The search covers 11 crystals of space group P-1 for a formation energy of -0.91 eV/atom, within 0.03 eV/atom. Each candidate is run separately with rVV10 in VASP 6.6.1. Each candidate's volume per atom, taken from earlier calculations:

| candidate | volume per atom (Å³) |
|---|---|
| PH2SeC8F3 | 12.5 |
| PbH22C16Br6N2F2 | 12.3 |
| PdPtSe4O10 | 14.8 |
| CoCuH4O4 | 8.2 |
| PH2C8OF3 | 11.6 |
| SnH22C16Br6N2F2 | 12.1 |
| H2C7S6 | 15.0 |
| SiH22C16Br6N2F2 | 11.7 |
| PH2C8SF3 | 12.1 |
| C8NCl4 | 15.5 |
| PTeH2C8F3 | 13.2 |

Earlier results for crystals of space group P-1 show that a larger volume per atom mostly goes with a higher formation energy, which guides the choice.

1. First up is SiH22C16Br6N2F2, at -0.36 eV/atom.
2. To come down, the next choice is CoCuH4O4, whose volume per atom of 8.2 Å³ is smaller. It gives -0.89 eV/atom.

With this result the search has found its crystal, after two runs.